This entry tracks a search over share of O replaced by Br for BaO (NiAs type). The target is a lattice parameter a of 3.8093 Å within 0.0020 Å, and each run uses r2SCAN in the unnamed code. Runs can be done at 0, 2.78, 4.17 and 6.25 % only.

A first run is made at 0 % and gives 3.7866 Å. Since the opening run already used the extreme setting and fell short, the search can only move one way from here. Running 4.17 % next: 3.8211 Å. From the last two runs, a linear estimate gives roughly 2.7 %. The closest setting that can be run is 2.78 %, and it yields 3.8100 Å. Done after three runs: 2.78 % gives 3.8100 Å, close enough to 3.8093 Å.

All runs described above are listed below in the order they were made.

```
share replaced (%)   a (Å)
0                   3.7866
4.17                3.8211
2.78                3.8100
```